# Screening of crystals with the cubic perovskite structure for a target maximum zone-centre phonon frequency without LO shift

The task was to find which of 9 crystals with the cubic perovskite structure has a maximum zone-centre phonon frequency without LO shift of 256.1 cm⁻¹, within 9.0 cm⁻¹. The maximum zone-centre phonon frequency without LO shift was calculated for one candidate at a time with PET-OMAD-S in UPET. Values of bulk modulus for all candidates, taken from previous calculations, were as follows.

| candidate | bulk modulus (GPa) |
|---|---|
| KZnF3 | 76.8 |
| SrZrO3 | 157.1 |
| RbZnF3 | 77.8 |
| CsCaF3 | 52.6 |
| BaTaO3 | 192.3 |
| KCdCl3 | 34.1 |
| SnPbO3 | 155.9 |
| BaWO3 | 203.0 |
| NaZnF3 | 81.6 |

The choice was guided by earlier results for crystals with the cubic perovskite structure, among which a higher bulk modulus mostly went with a higher maximum zone-centre phonon frequency without LO shift. Run one was done for BaTaO3 and gave 561.0 cm⁻¹. The value was above the target. CsCaF3 followed, with a lower bulk modulus of 52.6 GPa, and yielded 360.7 cm⁻¹. Since the value exceeded the target, KCdCl3 was chosen for its lower bulk modulus of 34.1 GPa. The result was 255.3 cm⁻¹. This crystal satisfied the criterion, and the search was closed.